To find the share of Se replaced by S at which PbSe2 (I4/mcm) has a maximum zone-centre vibration frequency of 269.2 cm⁻¹ (within 10.0 cm⁻¹), calculations were run with r2SCAN using VASP. Calculations exist at 0, 25, 50, 75 and 100 %. Settings in between were not run.

A first run is made at 100 %. It gives 498.8 cm⁻¹. The search started at one end of the available settings. That first value is too high, so the remaining candidates all lie on one side, and 75 % comes next. Its result is 479.2 cm⁻¹. That moved toward the target without reaching it. Going further, to 50 %, gives 386.5 cm⁻¹.

A linear estimate from the last two runs gives about 18 %. The next run is therefore at 25 %, the nearest available setting, and the result is 371.3 cm⁻¹. Since the last step did not go far enough, 0 % is tried next, and it gives 271.1 cm⁻¹. With 271.1 cm⁻¹ at 0 %, the target of 269.2 cm⁻¹ is reached after five runs.